### A wanted minimum direct gap among crystals of three elements

Among 8 crystals of three elements, which one comes to a minimum direct gap of 2.43 eV, within 0.10 eV? To find out, vdW-DF-cx calculations are run in VASP 6.6.1, one crystal at a time. Structural relaxation was done first, with HSE06, and the calculations here were run on the resulting structures.

Below, the candidates are listed with their known mean atomic masses.

```json
[
  {"candidate": "CdSiP2", "structure": "I-42d", "mean atomic mass (u)": 51},
  {"candidate": "ZnBeTe2", "structure": "I-42d", "mean atomic mass (u)": 82},
  {"candidate": "MgCN2", "structure": "P6_3/mmc", "mean atomic mass (u)": 16},
  {"candidate": "TaZn2N3", "structure": "Cmc2_1", "mean atomic mass (u)": 59},
  {"candidate": "ScVO4", "structure": "I4_1/a", "mean atomic mass (u)": 27},
  {"candidate": "InCuO2", "structure": "R-3m", "mean atomic mass (u)": 53},
  {"candidate": "MgGeO3", "structure": "R-3", "mean atomic mass (u)": 29},
  {"candidate": "ScTaO4", "structure": "P2/c", "mean atomic mass (u)": 48}
]
```

The choice is guided by a trend seen earlier for crystals of three elements. Those with a higher mean atomic mass mostly show a smaller minimum direct gap.

Candidate 1 is MgGeO3. The calculation gives 4.40 eV. That is above the target, so the next candidate has a higher mean atomic mass: TaZn2N3, at 59 u. It gives 2.47 eV. That matches the target 2.43 eV within the tolerance, and the search ends after two runs.